Target uniaxial stress of Sb (R-3m) by varying the strain along [11-20] under uniaxial stress

We searched for the strain along [11-20] under uniaxial stress that brings the uniaxial stress of Sb (R-3m) to -0.61 GPa within 0.06 GPa, using PBEsol in GPAW 26.7.0. Runs are available only at -1, -0.5, +0.5 and +1 %.

A first calculation at -0.5 % yields -0.29 GPa. The current value is too high. More stretching needs more tensile stress, so -1 % is the next choice, and it gives -0.58 GPa. The result is within tolerance, which ends the search after two runs.